Here, 11 crystals that contain silicon are candidates for an effective electron mass of 0.293 mₑ, with a tolerance of 0.020 mₑ. Their effective electron masses are calculated singly with r2SCAN+D3(BJ), run in VASP 6.6.1, until one fits.

Each candidate's band gap is known from earlier work of this kind and is shown in the following table.

| candidate | band gap (eV) |
|---|---|
| SiS2 (Ibam) | 3.1 |
| SiO2 (P4_2/mnm) | 6.6 |
| SiSbTe3 (R-3) | 0.7 |
| SiC2N4 (Pn-3m) | 4.8 |
| Si3SnC4 (Pmm2) | 1.2 |
| SiP2 (Pbam) | 1.3 |
| Si4SnC5 (P3m1) | 0.9 |
| SiO2 (P2_1) | 6.4 |
| SiGeS4 (Pccm) | 2.5 |
| SiS2 (P4_2/nmc) | 1.9 |
| SiS2 (P2_1/c) | 3.4 |

In crystals that contain silicon, as earlier calculations show, a larger band gap mostly coincides with a larger effective electron mass. The search takes this tendency as its guide.

The search starts with SiSbTe3, which gives 0.140 mₑ.

With the value below the target, SiS2 (P4_2/nmc) is chosen for its larger band gap of 1.9 eV. Its result is 0.391 mₑ.

The target should lie near a band gap of 1.4 eV, by a straight line through the last two results. SiP2 has 1.3 eV, the nearest value left. The calculation gives 0.316 mₑ.

Linear estimation gives a band gap of about 1.1 eV for the target. Among the candidates left, Si3SnC4 lies nearest at 1.2 eV, and its result is 0.291 mₑ.

Si3SnC4, with 0.291 mₑ, is the crystal sought, found after four runs.